The thickness of a film with (100) faces at which GeO2 (rutile) reaches a given minimum direct gap

This part of the data set asks at which thickness of a film with (100) faces the minimum direct gap of GeO2 (rutile) reaches 1.595 eV, within 0.050 eV. The answer comes from calculations with LDA in SIESTA. Before these calculations, all structures were relaxed with a different method, PBEsol. Calculations exist at 4.4, 8.9, 13.3 and 17.7 Å. Settings in between were not run.

The first run, at 8.9 Å, gives 1.994 eV.

That is too high, but one result alone does not tell which way to move. So the next run is at 17.7 Å, which gives 1.593 eV.

That lies close enough to the target of 1.595 eV, so no further runs are needed.